For GaAlAs2 (P3m1), the question is which pressure yields a lattice parameter c of 6.5202 Å within 0.0100 Å. Calculations with GFN1-xTB, carried out in tblite, provide the answer. No settings other than 0, 2, 4 and 8 GPa were considered in the runs.

At 0 GPa, the initial run returns 6.5852 Å. The current value is too high, and the physics offers a clear guide here: pressure usually shortens the lattice parameters. Following this, the search turns to 2 GPa, where the value is 6.5228 Å. That result is close enough to the target, so no further runs are needed. In total the search took two runs.